### Finding the thickness of a film with (110) faces that gives GaP (zinc blende) the wanted ionisation energy

At which thickness of a film with (110) faces does the ionisation energy of GaP (zinc blende) reach 5.411 eV, within 0.008 eV? I ran PBEsol calculations in GPAW 26.7.0 to find out. The settings we could run are 3.9, 5.8, 7.8 and 9.7 Å. Nothing in between was computed.

First run at 9.7 Å: 5.358 eV. First run: an extreme setting, and the value is too low. There is nothing further out in that direction, so the search moves the other way. 5.8 Å gives 5.425 eV. The results at 5.8 Å and 9.7 Å bracket the target. The run at 7.8 Å, which lies between them, gives 5.406 eV. That meets the target of 5.411 eV within the tolerance. The search is finished.